### Choice of pressure for a target density in AlIn2Sb2As (Imm2)

For AlIn2Sb2As (Imm2) I look for the pressure that brings the density to 5.455 g/cm³ within 0.020 g/cm³. The runs are r2SCAN calculations done in VASP. Calculations can be done at 0, 1.5, 3 and 4.5 GPa and at no other settings.

The run at 0 GPa comes first and gives 5.185 g/cm³. The value so far is too low. Since pressure raises the density, I move to 3 GPa, which gives 5.459 g/cm³. With this value inside the tolerance, the search is complete after two runs.